For ZrWTe2S2 (Pm), we search for the strain along [010] under uniaxial stress that gives a density of 7.03 g/cm³ within 0.01 g/cm³. The calculations use PBE+D3(BJ) in VASP. Only the settings 0, +0.8, +1.6 and +2.4 % are open to calculation.

A first calculation at +2.4 % gives 6.94 g/cm³. The value so far is too low. Since stretching a crystal usually lowers its density, the next run moves to +0.8 %, which gives 6.99 g/cm³. From a linear estimate through the last two runs, the target lies at about −0.48 %. The closest setting we can use is 0 %, which gives 7.03 g/cm³. At 0 % we reach 7.03 g/cm³, close enough to 7.03 g/cm³, so the search stops after three runs.